At what biaxial strain in the (110) plane does the volume per atom of NaBr (rock salt) come to 24.49 Å³ within 0.02 Å³? I determined this with LDA calculations in CP2K. The available runs cover -1.5, -1, -0.5 and 0 % and nothing in between.

I start at 0 % and get 24.64 Å³. At this point the value was too high, and it is known that stretching a crystal usually gives it more volume. Following that, I tried -0.5 %, which gave 24.49 Å³. This result meets the target within the tolerance, and two runs were enough.